# Finding the pressure that gives TlBiS2 (R-3m) the wanted Poisson's ratio

We want to find the pressure that brings the Poisson's ratio of TlBiS2 (R-3m) to 0.3002, within 0.0020. The Poisson's ratio is calculated with PET-OMAD-S, using UPET. The available settings are limited to 0, 2, 4 and 6 GPa, and no runs are possible between or beyond them.

At 4 GPa, the first calculation gives 0.3190. That is above the target, but one point does not tell which way to go. A run at 6 GPa gives 0.3335.

A straight line through the last two runs reaches the target at about 1.4 GPa. The nearest available setting is 2 GPa, which gives 0.2994. This is within the tolerance, so the search ends here after three runs.